Goal: find the strain along [11-20] under uniaxial stress that gives Al3GaO6 (R3) a volume per atom of 8.800 Å³, to within 0.009 Å³. Each run is a PBEsol calculation in VASP 6.6.1. The search is limited to -2, -1, 0, +1 and +2 %. Runs at other settings are not possible.

First run: +1 %, giving 8.889 Å³.

The value so far is too high. Since stretching a crystal usually gives it more volume, the next setting is -1 %. It gives 8.803 Å³.

This is within the tolerance, so the search ends.